Selecting one of the crystals that contain hafnium by its formation energy

One at a time, candidates from 13 crystals that contain hafnium are calculated with PBEsol in VASP 6.6.1, until one shows a formation energy of -1.7940 eV/atom within 0.0800 eV/atom.

The table below gives the mean atomic mass of every candidate, which is known in advance.

| candidate | structure | mean atomic mass (u) |
|---|---|---|
| LiEuHfWO6 | F-43m | 61.72 |
| Zr3HfTiN5 | Imm2 | 57.01 |
| HfPdGe | half-Heusler | 119.18 |
| ZrHfMo2O8 | C222 | 49.13 |
| HfZn2SnO6 | P2_1/c | 52.40 |
| ZrHf2TaN4 | R-3m | 85.65 |
| Hf2VN3 | P2/m | 74.99 |
| HfTiSiGeO8 | Imm2 | 37.92 |
| HfTiSe4 | R-3m | 90.37 |
| Hf2Si3Ge3C2 | R3m | 68.31 |
| Hf2GeO6 | Immm | 58.40 |
| Hf3Ti3CN5 | P2/m | 63.43 |
| Ba3Hf2Te7 | I4/mmm | 138.51 |

Among crystals that contain hafnium, a higher mean atomic mass has mostly gone with a higher formation energy in earlier results, and the search uses this as a guide.

For the first candidate, Hf2VN3, the result is -1.6803 eV/atom.

The result is above the target. The next candidate, Hf2Si3Ge3C2, has a lower mean atomic mass of 68.31 u and gives 0.2096 eV/atom.

The result for Hf2Si3Ge3C2 does not follow the rule of thumb and lies further from the target. Other factors besides the mean atomic mass play a part, and the search goes on. Since the value is too high, the search turns to a lower mean atomic mass, choosing HfTiSiGeO8 (37.92 u). It gives -2.7704 eV/atom.

A linear estimate places the target at a mean atomic mass of about 47.88 u. The nearest candidate still available is ZrHfMo2O8, with 49.13 u, and its result is -2.6236 eV/atom.

The result is below the target. The next candidate, Hf3Ti3CN5, has a higher mean atomic mass of 63.43 u and gives -1.7873 eV/atom.

That matches the target of -1.7940 eV/atom, and the search stops with this crystal.